# The share of Cu replaced by Mn that gives CuO (P4_2/mmc) a chosen net spin moment per atom

At what share of Cu replaced by Mn does the net spin moment per atom of CuO (P4_2/mmc) come to 0.5 μB, within a tolerance of 0.1 μB? Calculations with HSE06 in the unnamed code are used to find out. Calculations for this entry are available only at 25, 50, 75 and 100 %.

The first run, at 75 %, gives 1.2 μB. This is too high, and since a single run does not show which way to go, a second one is made at 100 %, giving 2.5 μB. By a linear estimate from the last two runs, the target should lie near 62 %. Using the closest available setting, 50 %, gives 1.0 μB. A linear estimate from the last two results puts the target near 33 %, so the next run is at 25 %, the closest setting available, and gives 0.5 μB. The value is close enough to the target of 0.5 μB, which ends the search after four runs.